**The biaxial strain in the (0001) plane required for a given in-plane stress of AlBO3 (R-3c)**

The in-plane stress of AlBO3 (R-3c) depends on the biaxial strain in the (0001) plane. The setting at which it reaches 8.3 GPa, within 2.0 GPa, is located here by calculations with vdW-DF-C09 in SIESTA. Only the settings -3, -1.5, +1.5 and +3 % are accessible to calculation.

The first run, at +3 %, gives 15.8 GPa. The next run uses −1.5 % and gives −9.1 GPa. This setting was chosen because the value so far was too high, and more stretching needs more tensile stress.

On a linear estimate from the preceding two runs, the target should be met near +1.6 %. The next run is at +1.5 %, the nearest setting available, and gives 8.3 GPa. This value lies within the tolerance, so no further runs are needed.